Picking from crystals that contain oxygen a crystal with the right longitudinal speed of sound

To find a crystal with a longitudinal speed of sound of 5.2 km/s (within 0.1 km/s) among 10 crystals that contain oxygen, I ran MACE-MPA-0 calculations in MACE, one candidate after another.

Here are the candidates with their mean atomic mass, which we already know:

```
candidate    structure  mean atomic mass (u)
ScTaO4            P2_1                    48
SiC3O8              C2                    16
LaCuPO            R-3m                    62
LaTaSi2O8        I-4m2                    42
LuTaO4            P2_1                    70
ScAl2Ga5O12         R3                    32
NbPbAsO6          P312                    52
NaLaSn2O6       P4/mmm                    50
Ba2LaTaO6         C2/m                    69
Ba3ZrRu2O9      P4/mmm                    57
```

Earlier results for crystals that contain oxygen show that those with a higher mean atomic mass mostly have a lower longitudinal speed of sound, and I used that to guide the choice. First up was NaLaSn2O6, at 6.5 km/s. With the result too high, I turned to Ba2LaTaO6, which has a higher mean atomic mass (69 u), and obtained 5.2 km/s. So this is the crystal in question, and the search ended after two runs.